**A crystal with a given effective electron mass among crystals of space group Pm**

Calculations with PBEsol in Quantum ESPRESSO are run on 9 crystals of space group Pm, one after the other, until one has an effective electron mass of 0.188 mₑ within 0.020 mₑ.

The table below lists the band gap of each candidate from earlier calculations.

| candidate | band gap (eV) |
|---|---|
| ScZnAlSnN4 | 0.81 |
| ScAl4Ga2InO12 | 2.91 |
| YSc2AlN4 | 1.56 |
| ScAl2GaO6 | 3.43 |
| MgMnCd2S4 | 0.88 |
| Al3InN4 | 2.06 |
| Mg3Zn4CdO8 | 0.87 |
| La3YO6 | 3.77 |
| Al3GaInB3N8 | 2.32 |

Among crystals of space group Pm, earlier results link a larger band gap to a larger effective electron mass in most cases. We use this to choose. A first calculation on Al3InN4 gives 0.245 mₑ. The result exceeds the target. We move to YSc2AlN4, with a smaller band gap of 1.56 eV, and get 0.707 mₑ. YSc2AlN4 did not follow the expected trend. Its result moved away from the target, so the band gap does not explain everything. The search continues. To bring the value down, a crystal with a smaller band gap is chosen. This is ScZnAlSnN4 (0.81 eV), which gives 0.180 mₑ. This meets the target of 0.188 mₑ. The search ends here.